## Worked example: which strain along [100] under uniaxial stress yields the wanted volume per atom for CuPt (P4mm)

The task is to find the strain along [100] under uniaxial stress that brings the volume per atom of CuPt (P4mm) to 13.155 Å³, within 0.009 Å³. Each run is a calculation with PET-OMAD-S in UPET 0.3.1. Runs are possible only at the settings -4.5, -3, -1.5 and 0 %.

Start with a run at 0 %. This gives 13.203 Å³. The value so far is too high. We know that stretching a crystal usually gives it more volume. This tells us which side to search. The next setting is −1.5 %, and it gives 13.151 Å³. That is close enough to 13.155 Å³. No further run is needed. A finer estimate by interpolation puts exactly 13.155 Å³ at about −1.38 %.